For Ti (hcp), the biaxial strain in the (0001) plane is varied until the basal-plane product of resistivity and mean free path comes to 14.043 ×10⁻¹⁶ Ω m² within 0.050 ×10⁻¹⁶ Ω m². Method: r2SCAN, program: the unnamed code. No settings other than -2.4, -1.6, -0.8 and 0 % can be run.

The search begins at -1.6 %, which gives 13.659 ×10⁻¹⁶ Ω m². Below target. To learn the direction, -0.8 % is tried next: 13.428 ×10⁻¹⁶ Ω m². A straight line through the last two runs reaches the target at about -2.93 %. The nearest available setting, -2.4 %, gives 14.060 ×10⁻¹⁶ Ω m². The target of 14.043 ×10⁻¹⁶ Ω m² is met at -2.4 % (14.060 ×10⁻¹⁶ Ω m²). Total: three runs.